# Formation energy across crystals of four elements: finding a suitable candidate

Among 10 crystals of four elements, we want the one whose formation energy lies within 0.10 eV/atom of -0.67 eV/atom. We calculate the formation energy for one candidate at a time with PBEsol, using VASP. The table below lists the volume per atom of each candidate, taken from earlier calculations.

| candidate | structure | volume per atom (Å³) |
|---|---|---|
| Sc2SiGeO7 | C2/m | 11.958 |
| HfSn3Se4S4 | R-3m | 24.543 |
| LaTiAl2O6 | P4/mmm | 9.995 |
| PdPtIrSi3 | P4mm | 13.729 |
| Zn2Sn2Te3Se | Cm | 26.469 |
| Cd3SnTe2Se2 | Pmmm | 25.641 |
| TiMnAlPt | F-43m | 13.371 |
| La3Lu4YO12 | Pm | 14.133 |
| Mg4ZnCdO6 | C2/m | 10.099 |
| AlGa3Sb2As2 | P-4m2 | 25.754 |

Among crystals of four elements, a larger volume per atom has mostly gone with a higher formation energy in earlier results, and this guides which candidate to try next. The calculation for AlGa3Sb2As2, our first candidate, returns -0.18 eV/atom. That is above the target, so the next candidate should have a smaller volume per atom: HfSn3Se4S4, whose volume per atom is 24.543 Å³. It gives -0.60 eV/atom. This is close enough to the target, and the search among the candidates ends here after two runs.